### Screening of crystals that contain magnesium for a target elastic constant C11

The task is to find which of 12 crystals that contain magnesium has an elastic constant C11 of 124 GPa, within 5 GPa. The elastic constant C11 is calculated for one candidate at a time with AM05 in SIESTA.

Values of volume per atom for each candidate, from earlier calculations, are listed below.

\begin{tabular}{lrr}
\hline
candidate & structure & volume per atom (Å³) \\
\hline
Mg3ZnSe4 & P-43m & 25.742 \\
MgZr2As3Cl & P4/mmm & 21.673 \\
MgHgS2 & R3m & 24.521 \\
MgSn2As2 & R-3m & 24.191 \\
Mg2Zn3Se5 & R3m & 24.805 \\
Mg2Si & antifluorite & 21.414 \\
MgAg & CsCl type & 17.899 \\
SrMg2N2 & P4mm & 16.486 \\
Mg2GaAgTe4 & I-42m & 32.187 \\
MgZnO2 & P3m1 & 12.042 \\
SrMg & CsCl type & 35.249 \\
NaMgBi & P4/nmm & 28.984 \\
\hline
\end{tabular}

In earlier results for crystals that contain magnesium, volume per atom and elastic constant C11 mostly change in opposite directions. Candidates are chosen accordingly. The first candidate is Mg2GaAgTe4. Its elastic constant C11 comes out as 50 GPa. The result falls short of the target. The next candidate has a smaller volume per atom: MgSn2As2 (24.191 Å³), which gives 100 GPa. Fitting a straight line to the last two points, the target corresponds to a volume per atom near 20.353 Å³. Mg2Si, at 21.414 Å³, is the nearest candidate left and yields 122 GPa. With this result the target of 124 GPa is met. This is the crystal sought.